For ZrNb2N3 (P-3m1), we look for the pressure that brings the lattice parameter c to 7.518 Å, within 0.003 Å. Each setting is calculated with PET-MAD-S 1.6, using UPET 0.3.1. Only the following settings can be run: 0, 2, 4, 6 and 8 GPa.

Run 1 is at 0 GPa. It gives 7.550 Å. So far the result is too high. From physics we know that pressure usually shortens the lattice parameters. Following that, the next run is at 2 GPa, which gives 7.533 Å. From the last two results, a straight line meets the target at roughly 3.8 GPa. The run at 4 GPa, the closest available, gives 7.518 Å. Since this lies within the tolerance, the setting is accepted and the search ends.